## Pt2Si (I4/mmm) and the biaxial strain in the (001) plane needed for a target volume per atom

At which biaxial strain in the (001) plane does the volume per atom of Pt2Si (I4/mmm) reach 15.164 Å³, within 0.010 Å³? Calculations with PBEsol in the unnamed plane-wave code answer this. Only the settings -1, -0.5, 0, +0.5 and +1 % are available for calculation.

The search opens at +0.5 % with a result of 15.355 Å³. The current value is too high. It is known that stretching a crystal usually gives it more volume, so the search shifts to -0.5 % and finds 15.229 Å³. A straight line through the last two runs reaches the target at about -1.02 %. The nearest available setting is -1 %, and it gives 15.168 Å³. That meets the target of 15.164 Å³ within the tolerance, so no further runs are needed.